### Searching among crystals that contain aluminium for a wanted effective electron mass

I tried to identify which of 8 crystals that contain aluminium has an effective electron mass matching 0.265 mₑ within 0.010 mₑ. For this I ran LDA calculations in ABINIT, one candidate at a time. Before these calculations, I had relaxed the crystal structures with PBEsol.

The table below lists the band gap of each candidate, taken from earlier calculations.

| candidate | structure | band gap (eV) |
|---|---|---|
| GaAlSb2 | I-42d | 0.575 |
| ScAl2InN4 | P3m1 | 1.620 |
| Al4SbAs3 | P3m1 | 0.474 |
| Al3AsP2 | P3m1 | 1.243 |
| GaAlAs2 | I-42d | 1.018 |
| ScAl3O6 | R3 | 5.095 |
| GaAlN2 | I-42d | 2.943 |
| YAl2InN4 | P3m1 | 1.378 |

Earlier results for crystals that contain aluminium show that those with a larger band gap mostly have a larger effective electron mass. I used this to guide my choice. I began the search with GaAlAs2 and obtained 0.063 mₑ. Because the result was too low, I looked for a larger band gap and chose YAl2InN4 at 1.378 eV. I got 0.222 mₑ. A straight line through the last two results puts the target at a band gap of about 1.475 eV. Of the candidates left, ScAl2InN4 (P3m1) (1.620 eV) comes nearest, and it gave 0.291 mₑ. In the end, the search gave no crystal in the range I needed. My results and the search rule placed the wanted band gap between 1.378 eV and 1.620 eV, and none of the candidates still open to me has a value there. The nearest result I obtained belongs to ScAl2InN4 (P3m1), with 0.291 mₑ.